### Maximum zone-centre phonon frequency without LO shift of MgZnSe2 (P3m1) as a function of biaxial strain in the (0001) plane

For MgZnSe2 (P3m1), the biaxial strain in the (0001) plane is to be found at which the maximum zone-centre phonon frequency without LO shift equals 284.1 cm⁻¹ to within 0.5 cm⁻¹. The question is answered by calculations with PBEsol, using VASP. No settings other than -1, 0, +1 and +2 % were considered in the calculations.

The search is started at 0 %, where 292.0 cm⁻¹ is obtained. The result lies above the target. To find the direction, a second run is performed at -1 %, which yields 295.1 cm⁻¹. A straight line through the last two runs reaches the target at about +2.5 %. The nearest available setting is +2 %, which gives 284.2 cm⁻¹. With 284.2 cm⁻¹ at +2 %, the target is reached. The search required three runs.